The target is a volume per atom of 13.18 Å³ for Mg2SnF6 (P-62m), with an accepted deviation of 0.01 Å³. The required strain along [0001] under uniaxial stress is found from a series of LDA calculations in SIESTA. Runs are restricted to the settings -1, -0.5, 0, +0.5 and +1 %.

A first calculation at 0 % yields 13.12 Å³.
So far the result is too low. It is known that stretching a crystal usually gives it more volume. The search is therefore moved to +1 %, and 13.18 Å³ is obtained.
This result is accepted as within the tolerance, and the search is concluded.